Here, 9 crystals of three elements are candidates. One of them should have an effective hole mass of 0.73 mₑ, within 0.02 mₑ. The candidates are calculated one by one with HSE06, using the unnamed code. Values of band gap from earlier calculations are available for all candidates. They are shown here.

| candidate | structure | band gap (eV) |
|---|---|---|
| MgZnSe2 | R3m | 2.69 |
| GaAlAs2 | P3m1 | 1.62 |
| Li9BiSb2 | Immm | 1.04 |
| Ge3Sn3N8 | Imm2 | 1.85 |
| ScIn3C3 | P6_3/mmc | 1.11 |
| ZnCd2O3 | Cmc2_1 | 1.42 |
| Si3Sn3N8 | Imm2 | 2.87 |
| YIn3C3 | P6_3/mmc | 1.10 |
| Sc2AlN3 | I4/mmm | 1.31 |

Earlier results are available for crystals of three elements. They show that those with a larger band gap mostly have a larger effective hole mass, and the candidates are chosen accordingly.

A first calculation is made for ZnCd2O3. It gives 0.52 mₑ. Too low a value is found. Next comes GaAlAs2, whose band gap is larger, at 1.62 eV. The result is 0.22 mₑ. Against the rule of thumb, GaAlAs2 led away from the target. Clearly, the band gap does not decide everything. Further candidates are tried. A larger band gap is needed, and Si3Sn3N8 (2.87 eV) is calculated next, returning 0.72 mₑ. The target of 0.73 mₑ is met by this crystal. The search stops here.